Search over biaxial strain in the (001) plane for the band gap of Zr2HfTiO8 (Cmmm)

Target: band gap of Zr2HfTiO8 (Cmmm) at 3.560 eV ± 0.010 eV. Variable: biaxial strain in the (001) plane. Method mBJ, program VASP 6.6.1. Structures relaxed beforehand with PBE. Runs are available only at -3, -2, -1 and 0 %.

The first calculation, at 0 %, gives 3.458 eV. Result of the first run is below the target. That run already sat at the limit of the range, so the search can only move one way. −2 % gives 3.542 eV.

Still short of the target. Further on at −3 % gives 3.591 eV. Result: no setting qualifies. Closest is −2 % with 3.542 eV. The target of 3.560 eV lies between the values for −3 % and −2 %, two neighbouring settings, and interpolating linearly between them places it at about −2.4 %.